Finding a surface energy match among films that contain sodium

Search across 13 films that contain sodium. Target surface energy: 0.230 J/m² ± 0.040 J/m². Each candidate is run with PBE in the unnamed code. Mean nearest-neighbour distance of the candidates, from earlier calculations:

| candidate | crystal structure | film | mean nearest-neighbour distance (Å) |
|---|---|---|---|
| NaHg2(11-20) | P6/mmm | 10.3 Å | 3.14 |
| Na3ScCl6(010) | P2_1/c | 14.4 Å | 2.56 |
| Na3LiI4(10-10) | R-3m | 3.9 Å | 2.87 |
| Na6ZnSn2(010) | C2/m | 11.0 Å | 2.96 |
| NaNbO3(10-11) | R-3 | 4.5 Å | 1.94 |
| Na3WMo2O6(100) | C2/m | 15.2 Å | 2.11 |
| NaBiS2(11-20) | R-3m | 8.1 Å | 2.64 |
| NaFeO2(11-20) | R-3m | 7.6 Å | 1.99 |
| NaLaO2(110) | I4_1/amd | 8.5 Å | 2.30 |
| Na2CoSnO4(010) | C2/m | 7.9 Å | 2.07 |
| NaBi(101) | P4/mmm | 16.9 Å | 3.33 |
| Na2Zn(101) | I4/mcm | 11.2 Å | 2.93 |
| NaLaSeO(11-20) | R3m | 10.0 Å | 2.46 |

For films that contain sodium, a larger mean nearest-neighbour distance has mostly gone with a lower surface energy in earlier results. That trend steers the selection.

NaLaSeO(11-20) is run first and gives 0.394 J/m². The result is above target, so NaBiS2(11-20), with a larger mean nearest-neighbour distance of 2.64 Å, is next. It gives 0.349 J/m². A straight line through the last two results puts the target at a mean nearest-neighbour distance of about 3.12 Å. Closest remaining: NaHg2(11-20) (3.14 Å), giving 0.311 J/m². This is too high, so a crystal with a larger mean nearest-neighbour distance comes next: NaBi(101), whose mean nearest-neighbour distance is 3.33 Å. It gives 0.251 J/m². That matches the target of 0.230 J/m², so this crystal is the answer. Search closed after four runs.